# Screening degrees of spin polarisation near the Fermi level of crystals of the CsCl type

The aim is a degree of spin polarisation near the Fermi level of 79.0 %, within 3.0 %, among 10 crystals of the CsCl type. Each candidate gets its own PBEsol calculation in FLEUR. Structures were relaxed beforehand with LDA.

Candidates and their known mean atomic mass:

| candidate | mean atomic mass (u) |
|---|---|
| TmHg | 184.76 |
| FeCo | 57.39 |
| TmCd | 140.67 |
| TmZn | 117.16 |
| FePt | 125.46 |
| GdZn | 111.31 |
| FePd | 81.13 |
| FeNi | 57.27 |
| GdSc | 101.10 |
| MnFe | 55.39 |

Previous data on crystals of the CsCl type link a higher mean atomic mass to a higher degree of spin polarisation near the Fermi level in most cases, and that steers which candidate comes next.

The search starts with GdZn, whose degree of spin polarisation near the Fermi level comes out at 12.8 %. Too low. Next is TmHg, which has a higher mean atomic mass (184.76 u), giving 87.0 %. Above target, so the next pick is TmCd, whose mean atomic mass, 140.67 u, is lower. Result: 85.1 %. The result lies above the target, so the search moves to a lower mean atomic mass. FePt, at 125.46 u, gives 80.9 %. This is the crystal we were looking for, so the search stops here.